The strain normal to the plane of Ga2In2Se3S (P3m1) should come to -1.201 %, within 0.200 %. The question is which biaxial strain in the (0001) plane achieves this, and r2SCAN+D3(BJ) calculations in VASP settle it. Runs were possible at a fixed set of values, namely -2, -1, +1 and +2 %.

The search begins at -2 %, which gives 1.345 %. The value stands too high at this point. Because a crystal that is stretched in a plane usually gets thinner across it, the right move is clear. The search goes to +1 %. There it finds -0.729 %.

A linear estimate from the last two runs puts the target near +1.7 %. We run at +2 %, the nearest setting. The result is -1.493 %. No setting hits the target. The results for +1 % and +2 %, two neighbouring settings, bracket -1.201 %. Both miss by more than the tolerance. The nearest is +2 %, which gives -1.493 %. Drawing a straight line between the two results puts the target at roughly +1.6 %.